## Screening of crystals that contain lithium for a target maximum zone-centre phonon frequency without LO shift

Among 12 crystals that contain lithium, a crystal with a maximum zone-centre phonon frequency without LO shift of 347 cm⁻¹ ± 6 cm⁻¹ is sought. Candidates are calculated one by one with PET-OMat-S in UPET. Table: volume per atom of the candidates, from earlier calculations.

\begin{tabular}{lrr}
\hline
candidate & structure & volume per atom (Å³) \\
\hline
LiAuCl2 & P3m1 & 23.671 \\
Li3GaIn & R3m & 17.157 \\
NaLiCu2Te2 & P-3m1 & 21.252 \\
LiTi2 & P6\_3/mmc & 16.255 \\
NaLiIn2Se4 & C222\_1 & 30.784 \\
Li2FeTe2 & P-4m2 & 25.860 \\
BaCaLi2Bi2 & P-3m1 & 29.872 \\
Li3Hg & Fm-3m & 17.384 \\
LiTaN2 & R-3m & 12.664 \\
NaLiGa8 & C2/m & 20.112 \\
Li2PtCl6 & Fm-3m & 24.492 \\
Li2AlAg & F-43m & 15.677 \\
\hline
\end{tabular}

Trend for crystals that contain lithium from earlier results: larger volume per atom, mostly lower maximum zone-centre phonon frequency without LO shift. The search follows this trend.

1. The search begins with Li2FeTe2, for which the calculated maximum zone-centre phonon frequency without LO shift is 340 cm⁻¹.
2. This is too low, so a crystal with a smaller volume per atom is next: Li2PtCl6, with a volume per atom of 24.492 Å³. It gives 348 cm⁻¹.

This is within the tolerance of the target, so this crystal is the one sought.